## Solving for biaxial strain in the (0001) plane: the band gap of ZnSnO3 (R-3)

Which biaxial strain in the (0001) plane yields a band gap of 1.022 eV (within 0.008 eV) for ZnSnO3 (R-3)? We answer with PBE calculations in CP2K. The set of possible settings consists of 0, +0.5, +1 and +1.5 % and nothing in between.

We begin with +1.5 %. The result is 0.908 eV.

We start at the end of the available settings, and the value comes out too low. The remaining settings all lie on one side, so we take +1 % next and find 0.964 eV.

The last two runs, joined by a straight line, reach the target near +0.48 %. The run at +0.5 %, the nearest setting, returns 1.017 eV.

We accept this result, since it falls within the tolerance around the target 1.022 eV. The search ends after three runs.